**The effective hole mass across crystals of three elements and the search for a chosen value**

Among 8 crystals of three elements, the search is for a crystal with an effective hole mass of 0.211 mₑ, within 0.030 mₑ, and the candidates are taken one by one and calculated with rSCAN using VASP 6.6.1. The calculations start from crystal structures that had already been relaxed with r2SCAN+D3(BJ).

The minimum direct gap of each candidate, known from earlier calculations, is listed in the following table.

```
candidate  structure  minimum direct gap (eV)
Sb4Se3S3      P2_1/m                     1.18
Sc6Te7Se2       C2/m                     1.51
Hf2TiS6         C2/m                     0.79
Hf3Se5S           R3                     1.56
MgSn5O6           Pm                     2.12
Sb6Te7Se2       C2/m                     0.33
Bi6Te7Se2       C2/m                     0.73
Hf2SnS6         C2/m                     1.70
```

Earlier results for crystals of three elements show that those with a larger minimum direct gap mostly have a larger effective hole mass, and this trend guides the choice of candidates.

For the first candidate, Hf3Se5S, the result is 0.346 mₑ. Since this is too high, a crystal with a smaller minimum direct gap is taken next: Sb4Se3S3, with a minimum direct gap of 1.18 eV, which gives 0.836 mₑ. Contrary to what the rule of thumb suggests, the value for Sb4Se3S3 lies further from the target, and the minimum direct gap clearly does not account for everything. The search proceeds nonetheless. With the value too high, the next choice is Bi6Te7Se2, which has a smaller minimum direct gap of 0.73 eV and gives 0.204 mₑ. This crystal is therefore the one that was sought, and the search ends here.